# The minimum direct gap of crystals that contain lithium and the choice of a crystal

Which of 13 crystals that contain lithium reaches a minimum direct gap of 2.064 eV, within 0.100 eV, is settled by calculation. With PBEsol in VASP, the candidates are treated one at a time. Before any calculation, we have the mean atomic mass of each candidate, as listed below.

| candidate | structure | mean atomic mass (u) |
|---|---|---|
| Li2NbSbO6 | Amm2 | 32 |
| LiH2IO | Cmcm | 30 |
| KLiZnS2 | I-4m2 | 35 |
| LiScO2 | I4_1/amd | 21 |
| Li2SeC2SN2 | Pm | 22 |
| LiAuI2 | R3m | 114 |
| Li3AuSe2 | Cmme | 63 |
| Na5LiS6 | Amm2 | 26 |
| SrLiGaP2 | I-4m2 | 45 |
| BaLiBi | P6_3/mmc | 118 |
| Li2Cu2NCl | Immm | 32 |
| Li3TaTe2Se2 | Cmm2 | 77 |
| LiBO2 | I-42d | 12 |

The choice is guided by what earlier results show for crystals that contain lithium: a higher mean atomic mass usually comes with a smaller minimum direct gap.

For SrLiGaP2, the first candidate, the calculation gives a minimum direct gap of 0.791 eV.

The result lies below the target. We therefore turn to a crystal with a lower mean atomic mass, namely LiScO2 (21 u), and obtain 3.873 eV.

By a linear estimate the target should lie at a mean atomic mass of about 35 u. No remaining candidate is closer than KLiZnS2, at 35 u, and its result is 2.542 eV.

At this point the search ends without a match. The results so far, together with the rule that guided the search, indicate that the crystal we want should have a mean atomic mass between 35 u and 45 u. None of the untried candidates falls in that range. The closest result came from KLiZnS2, at 2.542 eV.